Target basal-plane phonon-limited resistivity at 300 K within crystals of space group P4/mmm that contain silver

Using PBEsol in the unnamed plane-wave code, candidates from 8 crystals of space group P4/mmm that contain silver are calculated in turn to find a basal-plane phonon-limited resistivity at 300 K of 19.63 μΩ cm, within 0.70 μΩ cm.

Known Drude plasma energy of the candidates, taken from earlier calculations:

| candidate | Drude plasma energy (eV) |
|---|---|
| Al5Ag | 9.7 |
| Al3Ag | 9.4 |
| TiAg3 | 5.4 |
| Ti2CuAg | 5.6 |
| Cu5Ag | 8.5 |
| In2Ag | 7.4 |
| AgAu | 8.4 |
| Al3Ni2Ag | 7.0 |

In crystals of space group P4/mmm that contain silver, Drude plasma energy is a useful guide, since earlier results mostly pair a higher Drude plasma energy with a lower basal-plane phonon-limited resistivity at 300 K. Starting with Cu5Ag: 2.15 μΩ cm. To raise the result, the next crystal has a lower Drude plasma energy: TiAg3, at 5.4 eV. Its calculation gives 19.25 μΩ cm. The search ends here, with this crystal as the answer.